The question is which of 10 crystals that contain aluminium reaches a band gap of 0.650 eV to within 0.060 eV. Candidates are calculated one after another with HSE06 in VASP 6.6.1. The structures used here come from an earlier relaxation carried out with r2SCAN. For each candidate the mean atomic mass is known in advance. The table gives these values.

```
candidate  structure  mean atomic mass (u)
Al3GaSb4          Pm                 79.71
AlIn2N3         Imm2                 49.77
AlGa3P4          R3m                 45.01
AlGa3SbP3       Pmm2                 56.35
AlIn7As8       P-42m                 89.38
AlIn5As6        P3m1                 87.55
Al2InAs2N      I-4m2                 55.44
Al2GaSb2P         Cm                 66.36
Al5GaAs6       P-4m2                 54.51
Al5SbAs4        Imm2                 55.64
```

Earlier results for crystals that contain aluminium show that those with a higher mean atomic mass mostly have a smaller band gap. This guides the choice of candidates.

The first candidate is Al2GaSb2P, and its band gap comes out at 1.401 eV. This is too high, so a crystal with a higher mean atomic mass is taken next: AlIn5As6, with 87.55 u. It gives 0.671 eV. The result matches the target of 0.650 eV, so this crystal is the one looked for, found after two runs.